We determine the biaxial strain in the (100) plane for which the density of Co2Ni2PdPt3 (Pmm2) comes to 14.33 g/cm³, within 0.02 g/cm³, by a sequence of calculations with PBE in VASP 6.6.1. At settings other than -3, -2, -1 and 0 %, no runs could be done.

The first run, at -1 %, gives 14.46 g/cm³. The current result is too high, and stretching a crystal usually lowers its density. This fixes the side on which the next setting is chosen. At 0 % the calculation gives 14.34 g/cm³. Since this value satisfies the tolerance, the search terminates after two runs.